This example searches among 13 crystals that contain aluminium. The goal is a band gap of 5.516 eV, within 0.200 eV. Each run calculates one candidate with PBE+D3(BJ) in VASP 6.6.1. The atomic positions and cells had already been relaxed with PBE. We start from the mean atomic mass, which is known for all candidates:

| candidate | mean atomic mass (u) |
|---|---|
| AlGa2P3 (Imm2) | 43 |
| AlGa2InO6 (R3) | 38 |
| AlGaIn2Sb4 (P3m1) | 102 |
| AlGaPN (R3m) | 35 |
| AlGaAg2Se4 (I-4) | 79 |
| AlGaO3 (R-3c) | 29 |
| GaAlAs2 (P4/mmm) | 62 |
| AlAg (WC type) | 67 |
| AlPO4 (I-4) | 20 |
| BaSrAl8 (C2/m) | 44 |
| AlGa2SbAs2 (Imm2) | 73 |
| MgAl2O4 (Imma) | 20 |
| LaLuAl2O6 (Imm2) | 46 |

Among crystals that contain aluminium, a higher mean atomic mass mostly goes with a smaller band gap. This is known from earlier results, and it guides our choice.

We start with AlGaO3. The result is 2.837 eV. The value falls short of the target. Next is AlPO4, with a lower mean atomic mass, namely 20 u. The calculation gives 5.647 eV. Done. AlPO4 gives 5.647 eV, which meets the target of 5.516 eV.